We ask at which strain along [100] under uniaxial stress the density of MgZnGeO4 (Imma) reaches 5.104 g/cm³, within 0.005 g/cm³, and answer with PBEsol calculations in GPAW. Runs are available at -2, -1, 0, +1 and +2 % and at no other setting.

The search begins at 0 %, which gives 5.071 g/cm³. The value so far is too low. Since stretching a crystal usually lowers its density, the search moves to -2 %, which gives 5.118 g/cm³. The linear estimate from the last two runs points to about -1.4 %, so we run at -1 %, the closest available setting. It yields 5.094 g/cm³. The search ends without a suitable setting. The target of 5.104 g/cm³ lies between the results for -2 % and -1 %, which are neighbours, but neither falls within the tolerance. The closest is -1 %, with 5.094 g/cm³, and a straight line between the two results reaches the target at about -1.4 %.